## Setting the density of ZnCdTeSe (P3m1) through the biaxial strain in the (10-10) plane

Using Stillinger-Weber in LAMMPS, I looked for the biaxial strain in the (10-10) plane that brings the density of ZnCdTeSe (P3m1) to 5.79 g/cm³, to within 0.01 g/cm³. Keep in mind that we can run it at -1.5, 0, +1.5 and +3 %, and at no other setting.

At 0 %, the first calculation gave 5.68 g/cm³.

Up to now the value is too low. It is known that stretching a crystal usually lowers its density. Following that, the search moves on to −1.5 %, where the result is 5.79 g/cm³.

That meets the target within the tolerance, so there was no need to go further. In all, the search used two runs.